Searching crystals that contain indium for a given mean nearest-neighbour distance

Problem: find a crystal among 11 crystals that contain indium with a mean nearest-neighbour distance of 2.510 Å, within 0.030 Å. Method: calculate the mean nearest-neighbour distance with PBEsol in VASP, candidate by candidate.

The mean atomic mass of every candidate is already known and is listed below.

| candidate | structure | mean atomic mass (u) |
|---|---|---|
| InCo | CsCl type | 86.88 |
| InAs | C2/m | 94.87 |
| KMg2InS4 | I-42m | 41.35 |
| TaVIn2O8 | Amm2 | 49.13 |
| Al2In4As5P | Cm | 76.57 |
| In2B3As5 | Imm2 | 63.67 |
| In2Cd5Ag | I4/mmm | 112.44 |
| In2AsP | I-42d | 83.88 |
| GaInS2 | Pmn2_1 | 62.17 |
| InCu2 | P-3m1 | 80.64 |
| Zn3InAs2P | P-6m2 | 70.25 |

Among crystals that contain indium, a higher mean atomic mass mostly goes with a larger mean nearest-neighbour distance, according to earlier results. We use this to choose the next candidate. Our first choice is In2B3As5, and its mean nearest-neighbour distance is 2.203 Å. Too low. A higher mean atomic mass should help, so the next candidate is InCu2, with a mean atomic mass of 80.64 u. It gives 2.577 Å. A linear estimate based on the last two results points to a mean atomic mass of about 77.60 u. We take Al2In4As5P, whose mean atomic mass of 76.57 u is closest among those left, and get 2.524 Å. Its value matches the target of 2.510 Å within the tolerance, and the search stops after three runs.